### Exercise: matching a change in volume per atom within a set of point defects in crystals that contain arsenic

Suppose a change in volume per atom of -1.0 % is required, within 0.2 %. Which of 10 point defects in crystals that contain arsenic provides it? We calculate candidates one at a time, using UPET 0.3.1 with PET-OMat-S+D3(BJ). From earlier calculations we already have the distance to the site's neighbours for every candidate:

| candidate | crystal structure | defect | mean distance to neighbours (Å) |
|---|---|---|---|
| Al3InSb3As | R3m | 16.7% Se | 2.696 |
| Ga7SbAs3P3 | Imm2 | Fe-doped, cell of 28 atoms | 2.330 |
| Al5GaAs3P3 | P3m1 | O-doped, cell of 36 atoms | 2.239 |
| Al2Ga2SbAs3 | C2 | Si-doped, cell of 32 atoms | 2.394 |
| B2SbAs | R3m | Ge-doped, cell of 28 atoms | 2.080 |
| Ga6AsP5 | P3m1 | 20% Si | 2.438 |
| Ga2AsN | P3m1 | 12.5% Ge | 2.378 |
| In5As2P3 | Imm2 | 20% Zn | 2.436 |
| GaInAs2 | P-4m2 | 25% Ge, +1.5% biaxial strain in the (001) plane | 2.545 |
| GaAs | wurtzite | 12.5% C | 2.048 |

For point defects in crystals that contain arsenic, a larger distance to the site's neighbours mostly goes with a larger change in volume per atom, as earlier results show. We use this to choose.

To start, we take Ga6AsP5 with 20% Si, which gives 1.5 %. Too high, then. Next is O-doped Al5GaAs3P3, whose distance to the site's neighbours of 2.239 Å is smaller, and it yields -2.0 %. By a straight line through the two latest results, the target lies near a distance to the site's neighbours of 2.296 Å. Trying Fe-doped Ga7SbAs3P3 (2.330 Å) gives -0.9 %. This is the crystal we were looking for, so the search ends.